# CuBC4N4 (P-43m): strain normal to the plane against biaxial strain in the (111) plane

Question: at which biaxial strain in the (111) plane does the strain normal to the plane of CuBC4N4 (P-43m) reach -1.4 %, within 0.3 %? We answer this with N12 calculations in VASP 6.6.1. Runs can be done at -2.4, -1.2, +1.2 and +2.4 % and nowhere else. Any answer has to come from one of these settings.

The first run, at -2.4 %, gives 3.2 %.

So far the result is too high. From physics, a crystal that is stretched in a plane usually gets thinner across it. The next setting is chosen on the side this points to. +1.2 % gives -1.4 %. That is within the tolerance of the target. The search ends here.